### Selecting from crystals of space group P-4m2 that contain ruthenium by their density of states near the Fermi level

Using PBEsol in GPAW, we calculate the density of states near the Fermi level of 9 crystals of space group P-4m2 that contain ruthenium one at a time until one comes to 1.097 states/eV per atom, within 0.010 states/eV per atom. For each candidate, the volume per atom is available from previous calculations and is listed below.

```
candidate   volume per atom (Å³)
ScZrNi3Ru3                 13.64
TaNbCo3Ru3                 13.02
Al2RuMo5                   14.70
Al2Ni2CuRu                 14.76
TiTaCo3Ru3                 12.75
TaCo3Ru3Mo                 12.79
NbCo3Cu3Ru                 11.97
Co2Ni3Ru3                  11.55
Nb2Co3Ru3                  12.98
```

Within crystals of space group P-4m2 that contain ruthenium, earlier results show the volumes per atom and densities of states near the Fermi level mostly moving in opposite directions, with a larger volume per atom usually meaning a lower density of states near the Fermi level. This is what guides our choice.

We start with Al2RuMo5, which gives 0.592 states/eV per atom. The value is too low. TiTaCo3Ru3 has a smaller volume per atom, namely 12.75 Å³, so it comes next, giving 1.206 states/eV per atom. Going by a linear estimate through the last two results, the target lies at a volume per atom near 13.10 Å³. Among the remaining crystals, TaNbCo3Ru3 is closest with 13.02 Å³, and it gives 1.104 states/eV per atom. So this is the crystal in question, and no further candidates need to be checked.